At which strain along [110] under uniaxial stress does the transverse strain of La3Ti2N3O4 (I-4m2) come to -0.544 %, within 0.060 %? I settle this with MACE-MPA-0 calculations in MACE. The set of settings I can compute is fixed to -2, -1, +1 and +2 %, and no other setting can be checked.

I start at -1 %. The result is 0.284 %. So far the value is too high. It is known that a crystal that is stretched in one direction usually shrinks across it. I therefore choose +2 % as the next setting and obtain -0.526 %. This is within the tolerance, so I stop here.